This search covers 13 crystals that contain germanium. The target maximum zone-centre phonon frequency without LO shift is 727.7 cm⁻¹, within 30.0 cm⁻¹. Candidates are calculated one after the other with PBE in VASP. For each candidate, earlier calculations provide the volume per atom. These values are listed below.

| candidate | structure | volume per atom (Å³) |
|---|---|---|
| CaHgGeSe3 | P-6 | 32.611 |
| Ge2TeS | Pm | 26.237 |
| Y2SiGeO7 | Cm | 13.889 |
| SiGe | P-3m1 | 21.961 |
| TiGeO3 | Amm2 | 12.648 |
| ZrHfGe2O8 | C222 | 12.723 |
| CsGeI2Cl | Pmmm | 39.189 |
| K2Ge2SbP | P3m1 | 29.541 |
| HfGeO4 | F-43m | 26.095 |
| GeO2 | P3_221 | 14.368 |
| SiGeSn2O8 | Pmmm | 10.688 |
| Ge2SeS | R-3m | 21.361 |
| MoGe2 | I4/mmm | 15.399 |

For crystals that contain germanium, earlier results link volume per atom and maximum zone-centre phonon frequency without LO shift. A larger volume per atom mostly comes with a lower maximum zone-centre phonon frequency without LO shift. The choice below follows this.

GeO2 is calculated first. The maximum zone-centre phonon frequency without LO shift is 882.4 cm⁻¹. The result is too high. Next is a crystal with a larger volume per atom: Ge2SeS, with 21.361 Å³. It gives 191.1 cm⁻¹. A straight line through the last two results puts the target at a volume per atom of about 15.933 Å³. Closest among those left is MoGe2 (15.399 Å³), which gives 255.5 cm⁻¹. Result: no match found. The target was 727.7 cm⁻¹. The search rule and the completed runs place the expected volume per atom between 14.368 Å³ and 15.399 Å³. None of the remaining candidates falls in that interval. Closest value: 882.4 cm⁻¹, for GeO2.